At which share of Ca replaced by La does the volume per atom of CaIn (I4/mmm) reach 30.562 Å³, within 0.050 Å³? PET-OMat-S calculations in UPET 0.3.1 answer this. Calculations are available only at the following settings: 0, 25, 50, 75 and 100 %.

At 50 %, the first run yields 30.004 Å³. A second run is needed to find the direction, since the value is too low. At 100 % it gives 30.671 Å³. Between 50 % and 100 % the target is crossed, so 75 % is tried next, with a result of 30.414 Å³. The search ends without a setting that meets the target. The settings 75 % and 100 % are adjacent, and their results enclose 30.562 Å³, yet both lie outside the tolerance. Of the two, 100 % comes closest with 30.671 Å³. Interpolating linearly gives about 89 %.